**Search among crystals of space group P3m1 for a specified elastic constant C13**

This section searches 12 crystals of space group P3m1 for one with an elastic constant C13 of 36.77 GPa within 4.00 GPa. Each candidate's elastic constant C13 is calculated in turn with MACE-MPA-0, using MACE. The candidates and their mean nearest-neighbour distance, as obtained in earlier calculations, are tabulated below.

```
candidate   mean nearest-neighbour distance (Å)
Co3Ni4Sn4                                  2.51
Lu2YSc3O9                                  2.18
Zn6TeS5                                    2.38
Ti3Al2MoN2                                 2.26
TaWMo2C4                                   2.20
Ga3As2P                                    2.43
ScAlGaN3                                   2.12
SrCd2SbP                                   2.86
Al6Sb2As3P                                 2.64
Mg4Si3SnN8                                 1.85
LiYTeSe                                    2.89
CoCuPt                                     2.57
```

The choice is guided by earlier results for crystals of space group P3m1, in which a larger mean nearest-neighbour distance usually accompanies a lower elastic constant C13.

1. A first calculation, for Mg4Si3SnN8, returns 75.38 GPa.
2. The result lies above the target. The next choice, ScAlGaN3, has a larger mean nearest-neighbour distance of 2.12 Å and gives 100.67 GPa.
3. With ScAlGaN3 the value drifted away from the target instead of approaching it. This indicates that the mean nearest-neighbour distance is not the whole story, and the search continues. Since the result is above the target, Zn6TeS5 is chosen next for its larger mean nearest-neighbour distance of 2.38 Å. Its result is 35.90 GPa.

This meets the target of 36.77 GPa to within tolerance, and the search among the crystals ends.